This memo tracks a search over 11 crystals that contain titanium. Target Young's modulus: 221 GPa, within 6 GPa. Runs use WC in SIESTA, one crystal at a time.

The candidates and their formation energy, as found in earlier calculations, are as follows.

| candidate | structure | formation energy (eV/atom) |
|---|---|---|
| Sc3TiN4 | Pm-3m | -2.335 |
| TiZn3 | Cu3Au type | -0.203 |
| TiCuO2 | R-3m | -2.080 |
| Ba2TiPbO6 | Fm-3m | -2.667 |
| Ti2N2O | I4/mmm | -2.223 |
| KTiS2 | P-3m1 | -1.573 |
| Sr2TiPbO6 | Fm-3m | -2.613 |
| Ti2CdPb | Pmmm | 0.008 |
| Ti3Cu | Pm-3n | -0.068 |
| BaSrTiSnO6 | F-43m | -2.861 |
| BaTi2SnO6 | Amm2 | -2.886 |

For crystals that contain titanium, earlier results show a trend: those with a higher formation energy mostly have a lower Young's modulus. The search uses this.

The first run is on Ti2CdPb. It gives 125 GPa. The result is below target. We move to a lower formation energy and pick KTiS2 (-1.573 eV/atom). Result: 98 GPa. The run on KTiS2 did not follow the formation energy trend. The result moved away from the target. The search goes on. To bring the result up, BaSrTiSnO6 is calculated next, with a lower formation energy of -2.861 eV/atom. It gives 262 GPa. The last two results, on a straight line, point to a formation energy of about -2.539 eV/atom. Sr2TiPbO6 (-2.613 eV/atom) is nearest and gives 183 GPa. A linear estimate puts the target at about -2.732 eV/atom in formation energy. The nearest candidate left is Ba2TiPbO6, with -2.667 eV/atom. Result: 224 GPa. This is the crystal in question, and the search is done.